# A search among crystals of three elements for a given mean nearest-neighbour distance

The goal was to identify which of 16 crystals of three elements has a mean nearest-neighbour distance of 2.733 Å to within 0.040 Å. For this purpose, the mean nearest-neighbour distance was calculated with PBEsol in VASP 6.6.1, one candidate after another. The known values of the mean atomic mass for the candidates are collected in the following table.

| candidate | structure | mean atomic mass (u) |
|---|---|---|
| Ca6TiO8 | Fm-3m | 27.8 |
| MnZn2Ge2 | Imm2 | 66.2 |
| Ni2BiBr | P-4m2 | 101.6 |
| HfAl8Co4 | I4/mmm | 48.5 |
| Ca4CdO5 | Immm | 35.3 |
| CoNiPd2 | P2/m | 82.6 |
| Ce2HfO6 | P-3m1 | 61.6 |
| LiVO2 | R-3m | 22.5 |
| LiCdC12 | P6/mmm | 18.8 |
| Co2NiCu2 | P3m1 | 60.7 |
| La9Pd5Pt | P1 | 131.8 |
| TbNiSb | half-Heusler | 113.1 |
| CeGaO3 | cubic perovskite | 51.6 |
| Be2SeS | P-4m2 | 32.3 |
| AlIn3Sb4 | Amm2 | 107.3 |
| NaYBi | I4/mmm | 107.0 |

Since earlier results for crystals of three elements show that a larger mean nearest-neighbour distance is mostly found where the mean atomic mass is higher, the search was directed accordingly.

1. We began with LiCdC12, for which the calculation yields 1.659 Å.
2. This is below the target, so we turned to a crystal with a higher mean atomic mass, namely TbNiSb (113.1 u), which gives 2.718 Å.

This candidate is accordingly the crystal in question, which brought the search to an end.